**Finding the pressure that gives Ti4AlSiC2 (Pm) the wanted volume per atom**

For Ti4AlSiC2 (Pm), I'm looking for the pressure that gives a volume per atom of 12.324 Å³ ± 0.060 Å³, using PBEsol in VASP 6.6.1. Calculations were possible at 0, 5, 10, 15 and 20 GPa, and at no other settings.

At 20 GPa the result is 11.799 Å³. Pressure lowers the volume per atom. Given that the value is too low, 10 GPa is the sensible next setting, and it gives 12.363 Å³. This one is inside the tolerance, and the search ends with two runs. If one wanted exactly 12.324 Å³, interpolation points to about 10.69 GPa.